To find the biaxial strain in the (001) plane that brings the density of Sn (diamond) to 5.473 g/cm³ (within 0.020 g/cm³), I ran a series of PBEsol calculations with VASP. The settings available are -3, -1.5, 0, +1.5 and +3 %. No other values can be run.

A first calculation at +1.5 % comes out at 5.560 g/cm³.

At this point the result is too high. The physics helps here: stretching a crystal usually lowers its density. So +3 % is the sensible next step, and it returns 5.487 g/cm³. The result is within the tolerance around the target, which ends the search after two runs.